Using PET-OMat-S in UPET, we search for the strain along [111] under uniaxial stress at which LaInCu2 (Heusler) has a mean nearest-neighbour distance of 2.9086 Å, to within 0.0090 Å. Calculations are available only at -4.5, -3, -1.5 and 0 %.

The first run, at 0 %, gives 2.9743 Å. It is known that stretching a crystal usually moves its atoms apart. As the result was too high, the search moved to -1.5 % and obtained 2.9078 Å. This result lies within the tolerance, which ends the search after two runs. Exactly 2.9086 Å would follow at about -1.48 %, by interpolation between the runs.